Dependence of the minimum direct gap of SeO2 (Pmc2_1) on the biaxial strain in the (001) plane

Calculations with PBE+D3(BJ), performed in VASP, are used to find the biaxial strain in the (001) plane at which SeO2 (Pmc2_1) has a minimum direct gap of 3.831 eV, allowing a deviation of 0.020 eV. Calculations are available only at the settings -1, 0, +1 and +2 %.

A first calculation at 0 % gives a value of 3.718 eV.
Since the result is too low and its dependence on the setting is not yet known, a second calculation is made at +1 %, giving 3.592 eV.
From the last two runs, a linear estimate puts the target at roughly -0.9 %. At -1 %, the nearest setting available, the result is 3.838 eV.
With 3.838 eV at -1 %, the target of 3.831 eV is reached, and the search is complete after three runs.